Calculations with rSCAN in GPAW are used to determine the biaxial strain in the (001) plane at which the minimum direct gap of GaP (zinc blende) equals 2.30 eV, within 0.01 eV. Calculations can be carried out at the following settings only: -0.75, 0, +0.75 and +1.5 %.

The search is begun at +0.75 %, where 2.12 eV is found.

The value falls short of the target, but one run does not show which way to go. A further run at -0.75 % is made, and 2.30 eV is obtained. This is within the tolerance, and the search is ended.